Suppose we need a crystal with an effective electron mass of 0.323 mₑ, within 0.040 mₑ, from a set of 11 crystals that contain boron. Calculations with PBE+D3(BJ) in GPAW are done for one candidate after another. The table below lists the band gap of each candidate, taken from earlier calculations.

| candidate | structure | band gap (eV) |
|---|---|---|
| B4PN3 | R-3m | 2.4 |
| NaBF4 | Cmcm | 8.0 |
| ScB7N8 | Amm2 | 1.5 |
| CaB2I8 | P-3m1 | 1.3 |
| AlB2Sb2As | P3m1 | 0.6 |
| MgB2Br8 | P-3m1 | 2.1 |
| B2PN | Cmm2 | 0.6 |
| GaB3P2N2 | Pmm2 | 0.3 |
| BN | zinc blende | 4.5 |
| ScB5N6 | P-62m | 2.4 |
| RbBH8O7 | P-1 | 3.9 |

For crystals that contain boron, a larger band gap mostly goes with a larger effective electron mass, as earlier results show. We use this to choose among the candidates.

Starting with B4PN3, we obtain 0.649 mₑ.

Being above the target, this points to a smaller band gap, so we try CaB2I8 at 1.3 eV. It yields 0.379 mₑ.

Since the result is too high, we move to AlB2Sb2As, whose band gap of 0.6 eV is smaller. Its result is 0.335 mₑ.

It matches the target of 0.323 mₑ, and the search stops with this crystal.